Step by step: choosing the strain along [001] under uniaxial stress for a wanted mean nearest-neighbour distance in Si4Ge5Sn (Cm)

Here we want to know what strain along [001] under uniaxial stress brings the mean nearest-neighbour distance of Si4Ge5Sn (Cm) to 2.4136 Å, within a tolerance of 0.0020 Å. Each step is a calculation with r2SCAN using VASP 6.6.1. For this question, the allowed settings are -3, -2, -1 and 0 %. A run at any other setting is not possible.

As a first run, we take 0 %. This gives 2.4172 Å. So far the value is too high. Since stretching a crystal usually moves its atoms apart, the next setting should lie on the side this points to, so we try −2 %. It gives 2.3978 Å. Since the results at −2 % and 0 % fall on either side of the target, −1 % is a sensible next step. It gives 2.4078 Å. No setting gives a result within the tolerance. The two neighbours −1 % and 0 % have results on either side of the target of 2.4136 Å, and 0 % is the closer of them with 2.4172 Å. A straight line between the two results would meet the target at about −0.4 %.